## Ge5Sn (Cm): density against pressure

We search for the pressure that brings the density of Ge5Sn (Cm) to 5.44 g/cm³. The tolerance is 0.01 g/cm³. All runs use PBEsol in GPAW 26.7.0. The settings available for runs are 0, 0.5, 1, 1.5 and 2 GPa, and no others.

We start at 0 GPa. The result is 5.40 g/cm³.

The value so far is too low. We know that pressure raises the density. This points to 0.5 GPa as the next setting. It gives 5.44 g/cm³. This is within the tolerance of the target, 5.44 g/cm³. The search ends here, after two runs.